# Candidates among films with (110) faces that contain copper for a wanted work function

I looked for a work function of 4.692 eV, within 0.040 eV, among 11 films with (110) faces that contain copper. Each candidate was calculated in turn, using PBEsol in VASP 6.6.1. Earlier calculations give the mean nearest-neighbour distance for each candidate:

```
candidate         crystal structure                     film  mean nearest-neighbour distance (Å)
ZnCu3(110)                     Pmmm                    6.3 Å                               2.5253
Al2Cu(110)             antifluorite                    8.1 Å                               2.4851
InCu2Au3Sn6(110)                  –   7 Å, Cu at the surface                               2.7714
NiCuSi(110)            half-Heusler                    9.5 Å                               2.2927
NiCu2Ag(110)                   P4mm                    5.7 Å                               2.4454
Al4Cu3Pt2(110)                    –  12 Å, Pt at the surface                               2.4388
CoNi2Cu2(110)                I4/mmm                    6.9 Å                               2.3885
Zr4CuAgPt2(110)                   –   9 Å, Ag at the surface                               2.7685
Al2CuIr(110)                 P4/mmm                   12.6 Å                               2.5280
LiInCuAu(110)                 F-43m                    6.6 Å                               2.6319
Al2CuAg(110)                   P4mm                    5.9 Å                               2.6306
```

Earlier results help here. For films with (110) faces that contain copper, those with a larger mean nearest-neighbour distance mostly show a smaller work function. So the mean nearest-neighbour distance guides the search. NiCu2Ag(110) came first, with a result of 4.814 eV. The value was too high, so the next candidate needed a larger mean nearest-neighbour distance. Al2Cu(110) has 2.4851 Å. Its result was 4.671 eV. That matches 4.692 eV within the tolerance. This is the one. It took two runs.